Substitution energy of arsenic-doped crystals that contain sulfur and selection of a candidate

The aim is to identify which of 8 arsenic-doped crystals that contain sulfur has a substitution energy of 1.5 eV, within 0.1 eV. The substitution energy is calculated for one candidate at a time with PET-OMat-S+D3(BJ) in UPET 0.3.1. Earlier calculations provide the change in volume per atom for every candidate, as shown below.

```
candidate	crystal structure	defect	change in volume (%)
WMoSe2S2	P3m1	As-doped, cell of 24 atoms	0.31
HfSn4Se3S7	Cm	As-doped, cell of 30 atoms	-0.42
MgZn2SeS2	P3m1	As-doped, +1.5% biaxial strain in the (0001) plane, cell of 24 atoms	0.21
In4Se3S	P3m1	As-doped, cell of 32 atoms	-0.29
WMo3Se3S5	Pm	As-doped, cell of 24 atoms	-0.78
Hf2Se3S	P3m1	As-doped, cell of 24 atoms	-0.01
CdS	wurtzite	As-doped, cell of 36 atoms	0.91
ZrHf2Se4S2	Cm	As-doped, cell of 27 atoms	-0.02
```

For arsenic-doped crystals that contain sulfur, earlier results indicate that the substitution energy is mostly higher where the change in volume per atom is larger. The candidates are chosen on this basis. As-doped ZrHf2Se4S2 was calculated first and yielded 2.5 eV. As the last result is too high, As-doped WMo3Se3S5, with a smaller change in volume per atom (-0.78 %), was calculated next and gave 1.1 eV. A linear estimate from the last two points places the target near a change in volume per atom of -0.56 %. The closest remaining candidate is As-doped HfSn4Se3S7, at -0.42 %, which yielded 1.4 eV. The target of 1.5 eV is thereby met within the tolerance, and this crystal is identified as the one sought.